Which of 12 crystals of space group R3 has a band gap of 2.30 eV, within 0.10 eV? The band gap was calculated for one candidate at a time with PBEsol in VASP. For every candidate, the mean atomic mass is known beforehand and given below.

\begin{tabular}{lr}
\hline
candidate & mean atomic mass (u) \\
\hline
ScAlGaBiO6 & 45 \\
CrRu3Si4 & 58 \\
La2TiBiO6 & 63 \\
Ru4Ge3Pb & 104 \\
Na2GeTeO6 & 34 \\
Li2WGeSe6 & 74 \\
CrAl3O6 & 23 \\
Ti2ZnNiO6 & 32 \\
HfNiBi2O6 & 75 \\
LiAgIr2O6 & 60 \\
Ca3Ga3Ge2SnH3 & 50 \\
TiMnCr2O6 & 30 \\
\hline
\end{tabular}

In earlier results for crystals of space group R3, crystals with a higher mean atomic mass have mostly shown a smaller band gap. This observation is used to choose among the candidates.

Starting with LiAgIr2O6, the result is 0.00 eV.

The value lies below the target. CrAl3O6, whose mean atomic mass is lower at 23 u, is therefore calculated next and gives 2.32 eV.

This crystal meets the target within the tolerance and is the one sought.